This search concerns AgCl (rock salt) and its lattice parameter a. The target is 5.496 Å, with a tolerance of 0.003 Å. The setting to vary is the pressure, and the runs use r2SCAN in GPAW. The available settings are limited to 0, 0.5, 1, 1.5 and 2 GPa.

The first run is at 2 GPa. It gives 5.479 Å. The current value is too low. From physics, pressure usually shortens the lattice parameters. The search therefore moves to 1.5 GPa. This run gives 5.495 Å. The result lies within the tolerance. The search took two runs in total.